# Finding a crystal with a given density of states near the Fermi level among films with (110) faces

Calculations with r2SCAN+D3(BJ)-ATM (unnamed code) were run on one candidate after the other to find which of 9 films with (110) faces has a density of states near the Fermi level of 0.380 states/eV per atom, with a tolerance of 0.020 states/eV per atom. Listed below is the mean nearest-neighbour distance for each candidate, as known from earlier calculations.

| candidate | crystal structure | film | mean nearest-neighbour distance (Å) |
|---|---|---|---|
| IrO2(110) | Pa-3 | 8.6 Å | 1.944 |
| Sc5As4Se(110) | I4/m | 6.0 Å | 2.606 |
| PdPt2(110) | I4/mmm | 5.9 Å | 2.722 |
| ZrTiC2(110) | P4/mmm | 15.9 Å | 2.215 |
| HfTaNbC3(110) | I4mm | 9.0 Å | 2.160 |
| TiWSi2Ge2(110) | F222 | 8.2 Å | 2.507 |
| VO2(110) | P4_2/mnm | 12.8 Å | 1.827 |
| TiAl2Ag(110) | P4/mmm | 8.1 Å | 2.759 |
| Mo(110) | bcc | 11.1 Å | 2.654 |

The choice of candidates was guided by earlier results for films with (110) faces, in which those with a larger mean nearest-neighbour distance mostly show a higher density of states near the Fermi level. For Mo(110), the first candidate, the result is 0.721 states/eV per atom. As the value is above the target, Sc5As4Se(110) is chosen next for its smaller mean nearest-neighbour distance of 2.606 Å, and it gives 0.386 states/eV per atom. Because this result lies within the tolerance, this crystal is the one sought, identified after two runs.